Biaxial strain in the (001) plane as a route to a target minimum direct gap in Si5Ge (I-4m2)

Calculations with r2SCAN in VASP 6.6.1 are used to find at which biaxial strain in the (001) plane the minimum direct gap of Si5Ge (I-4m2) comes to 0.86 eV, within 0.01 eV. Runs could be performed at -2.25, -1.5, -0.75 and 0 % and at no other settings.

The search begins at 0 %, which gives 0.79 eV. With the first run placed at the extreme end of the range and its result too low, the search could only move in one direction. −0.75 % was therefore tried next, giving 0.82 eV. A straight line through the last two runs reaches the target at about −1.75 %. The nearest available setting is −1.5 %, which gives 0.86 eV. That result is within the tolerance, and no further runs were needed.